The task is to find the share of Ba replaced by Ca that brings the maximum zone-centre vibration frequency of Ba3SrNb2O9 (P-3m1) to 818.29 cm⁻¹, within 2.00 cm⁻¹. Each run is a calculation with PBEsol in the unnamed code. The choice of setting is limited. A run can be made at 0, 33.3, 66.7 and 100 % only.

The search starts at 66.7 %, which gives 862.99 cm⁻¹. This is too high. One run does not show which way to go. A second run is therefore made at 100 %. It gives 871.97 cm⁻¹. The last step went the wrong way. The next run is at 33.3 %, on the other side. It gives 823.66 cm⁻¹. This moved toward the target but stopped short. A run further along, at 0 %, gives 819.57 cm⁻¹. This lies within the tolerance of the target, so the search ends.

The table gives every run from the steps above. Rows follow the order of calculation.

```
share replaced (%),max. vibration at Γ (cm⁻¹)
66.7,862.99
100,871.97
33.3,823.66
0,819.57
```